Here we search for the pressure that gives ScAl3N4 (Pm-3m) a band gap of 3.49 eV, within 0.01 eV, using G0W0@PBE in VASP. All structures had first been relaxed with a separate method, PBE. The choice is limited to 0, 4, 8 and 12 GPa, the only settings at which runs can be made.

Start with 0 GPa: the result is 3.59 eV. The first result, taken at an end of the range, was too high. That leaves settings on one side only, so we go on with 4 GPa, which yields 3.55 eV. The step helped but was too short. Continuing to 8 GPa gives 3.52 eV. From the last two runs, a linear estimate puts the target at about 12.0 GPa. At 12 GPa, the nearest available setting, the result is 3.49 eV. That is close enough to the target of 3.49 eV, and we are done after four runs.